**Reaching a target bulk modulus in HgTe (zinc blende) by adjusting the share of Te replaced by S**

Which share of Te replaced by S gives HgTe (zinc blende) a bulk modulus of 60 GPa, within 1 GPa? Calculations with PBEsol, carried out in Quantum ESPRESSO, settle this. The accessible settings are limited to 0, 25, 75 and 100 %.

At 25 %, the first calculation gives 46 GPa. Since the value is too low and one run gives no trend, a further run follows at 100 %. It gives 60 GPa. This result is within the tolerance. No further run is needed.